The aim of this search is to find the pressure at which the volume per atom of MgZnCd2S4 (Pmmm) reaches 17.623 Å³, within 0.080 Å³. Each run is an r2SCAN calculation in the unnamed code. Only the settings 0, 3, 6 and 9 GPa can be computed.

The first run, at 3 GPa, gives 18.192 Å³.

The next setting follows from the fact that pressure lowers the volume per atom. Since the value so far is too high, the run is made at 6 GPa, and the result is 17.675 Å³.

With this result inside the tolerance, the workflow stops, having used two runs in total.